The question for this entry: which of 14 crystals of four elements has an elastic constant C33 of 281.7 GPa, within 10.0 GPa? We calculate the elastic constant C33 with MACE-MPA-0 in MACE, one candidate at a time.

The table below lists the mean nearest-neighbour distance of each candidate, taken from earlier calculations.

| candidate | structure | mean nearest-neighbour distance (Å) |
|---|---|---|
| SrNb2PbO6 | P4/mmm | 2.21 |
| In6Sb2P3N | P3m1 | 2.53 |
| AlInCo4Ru2 | R-3m | 2.48 |
| Mg2AlIn3O8 | R-3m | 2.03 |
| LiSn2BiO6 | P4/mmm | 2.18 |
| SrNiWAs2 | I-4m2 | 2.65 |
| BaHfAl2O6 | P4/mmm | 2.02 |
| CaZrSO2 | P4/mmm | 2.34 |
| GaInBN3 | P3m1 | 1.79 |
| Pd6SiGeSn | P-6 | 2.54 |
| NiPd2PtSi4 | P4mm | 2.42 |
| Nb2VCN2 | I4mm | 2.11 |
| ZrHf2NbO8 | I-42m | 2.02 |
| HfTi2NbN4 | P4/mmm | 2.14 |

For crystals of four elements, earlier results show an elastic constant C33 that is mostly lower where the mean nearest-neighbour distance is larger. We let this guide which candidate to try.

1. The first candidate is In6Sb2P3N. Its elastic constant C33 comes out as 94.4 GPa.
2. The result is below the target. We move to a smaller mean nearest-neighbour distance and pick HfTi2NbN4 (2.14 Å), which gives 479.6 GPa.
3. From the two latest results, a straight line gives a mean nearest-neighbour distance of roughly 2.34 Å. Among those left, CaZrSO2 is nearest with 2.34 Å, and its result is 62.7 GPa.
4. The linear estimate says a mean nearest-neighbour distance of about 2.23 Å. We pick SrNb2PbO6, whose mean nearest-neighbour distance of 2.21 Å is the closest available, and obtain 280.5 GPa.

This is within the tolerance, so the search ends with this crystal after four runs.